We want the volume per atom at which SiC (rock salt) has a band gap of 0.27 eV, to within 0.10 eV, and we find it with PBE0 calculations in VASP. Results can be obtained for 6.099, 8.022, 8.057 and 8.49 Å³ and nothing in between.

The first run, at 8.022 Å³, gives 0.62 eV. The value is above the target, and it is not yet clear which way the setting should change. At 6.099 Å³ the result is 2.53 eV. A straight line through the last two runs reaches the target at about 8.374 Å³. The nearest available setting is 8.49 Å³, which gives 0.00 eV. The last two runs, joined by a straight line, reach the target at roughly 8.235 Å³. So the next run is at 8.057 Å³, the nearest setting available, giving 0.58 eV. No setting hits the target. The target of 0.27 eV lies between the results for 8.057 Å³ and 8.49 Å³, two neighbouring settings, yet neither comes within the tolerance. The closest is 8.49 Å³, at 0.00 eV. A straight line between the two results would reach the target at about 8.288 Å³.